Crystals that contain caesium: search for a given maximum zone-centre phonon frequency without LO shift

Goal: find among 10 crystals that contain caesium a crystal whose maximum zone-centre phonon frequency without LO shift is 659.9 cm⁻¹, within 30.0 cm⁻¹. Each candidate was calculated separately with PBEsol in VASP. From earlier calculations we had the following values of volume per atom for the candidates.

```
candidate            volume per atom (Å³)
CsKMgSe2 (P-4m2)                    33.51
Cs2Ge2Br3Cl3 (Cm)                   31.94
CsCuO2 (Cmcm)                       21.48
CsLiTa2O6 (Fm-3m)                   13.01
CsO (P6_3/mmc)                      24.50
CsRbGe2Br6 (Pm)                     35.50
Cs2Cd2Br3Cl3 (R-3m)                 30.61
CsPbIBrCl (Pmmm)                    41.45
CsSr2AsI2 (P-6m2)                   39.53
CsSbF6 (R-3)                        18.28
```

We used a trend from earlier results for crystals that contain caesium: those with a larger volume per atom mostly have a lower maximum zone-centre phonon frequency without LO shift.

We started with CsRbGe2Br6, which gave 219.7 cm⁻¹.

Too low. The next candidate, CsCuO2, had a smaller volume per atom of 21.48 Å³ and came out at 656.9 cm⁻¹.

It was within the tolerance, so this crystal was the one sought and the search stopped.